### Setting the density of ZrMoCN (R3m) by varying the pressure

At which pressure does the density of ZrMoCN (R3m) reach 7.93 g/cm³, within 0.02 g/cm³? Runs with PET-MAD-S 1.6 in UPET answer this. The available settings are 0, 3, 6 and 12 GPa. No other setting can be run.

The search begins at 12 GPa, with a result of 8.15 g/cm³. It is known that pressure raises the density. Because the current value is too high, the next run used 3 GPa and obtained 7.90 g/cm³.

With the target between the results at 3 GPa and 12 GPa, the run at 6 GPa follows and gives 7.99 g/cm³. The search ends without a match. The target of 7.93 g/cm³ lies between the results for 3 GPa and 6 GPa, which are adjacent settings, yet both miss the tolerance. Of the two, 3 GPa comes closest with 7.90 g/cm³. Linear interpolation puts the target near 4.0 GPa.

The table below lists every run described above, in the order in which they were made.

| pressure (GPa) | density (g/cm³) |
|---|---|
| 12 | 8.15 |
| 3 | 7.90 |
| 6 | 7.99 |